You want to know what biaxial strain in its plane brings the minimum direct gap of Hf2TeSeS2 (single layer) to 0.732 eV, give or take 0.008 eV. I find out with LDA in SIESTA 5.4.2. I relaxed the crystal structures beforehand with r2SCAN, a different method from the one behind these values. Keep in mind that the setup allows 0, +0.5, +1 and +1.5 % and nothing else.

The first run, at +0.5 %, gives 0.678 eV. The value lies below the target. To find the direction, I add a run at 0 %, which gives 0.624 eV. A straight line through the last two runs reaches the target at about +1.00 %. The nearest setting available is +1 %, and it gives 0.731 eV. That is within the tolerance, and the search stops here.